# Which of the crystals of space group I4_1/a has the wanted lattice parameter a

Of 9 crystals of space group I4_1/a, one is sought whose lattice parameter a is 4.7120 Å, within 0.0300 Å. Runs use r2SCAN+rVV10 in the unnamed code, one candidate after another.

Each candidate's mean atomic mass is known beforehand. The values are as follows.

| candidate | mean atomic mass (u) |
|---|---|
| ZnMoO4 | 37.55 |
| ZnWO4 | 52.20 |
| HfGeO4 | 52.52 |
| WPbO4 | 75.84 |
| ZnSeO4 | 34.72 |
| WPbSe4 | 117.82 |
| MoPbO4 | 61.19 |
| BaMoO4 | 49.55 |
| ZrSiO4 | 30.55 |

Earlier results suggest a rule for crystals of space group I4_1/a. Those with a higher mean atomic mass mostly show a larger lattice parameter a, and the next candidate is picked accordingly.

First candidate: WPbO4. It gives 5.4541 Å.

Since the value is too high, BaMoO4 is chosen for its lower mean atomic mass of 49.55 u. Its result is 5.5869 Å.

The result for BaMoO4 moved away from the target, against the rule of thumb. So mean atomic mass is not all that counts. The search continues. Since the value is too high, ZrSiO4 is chosen for its lower mean atomic mass of 30.55 u. Its result is 4.7317 Å.

The crystal matches the target of 4.7120 Å, so no further crystals need checking.